# How to find the thickness of a film with (11-20) faces that gives Si3C (R3m) a wanted surface energy

We want to find the thickness of a film with (11-20) faces at which Si3C (R3m) has a surface energy of 1.134 J/m², allowing 0.010 J/m² either way. Each run is a calculation with PBEsol in GPAW. Runs are available at 5, 6.7, 8.3 and 10 Å and at no other settings.

The first run, at 8.3 Å, gives 1.035 J/m². Since the value is too low and one run gives no direction, we probe at 5 Å. This gives 1.175 J/m².

The target lies between the results at 5 Å and 8.3 Å, so we try 6.7 Å, which lies between them. It gives 1.129 J/m². This lies within the tolerance, so we are done.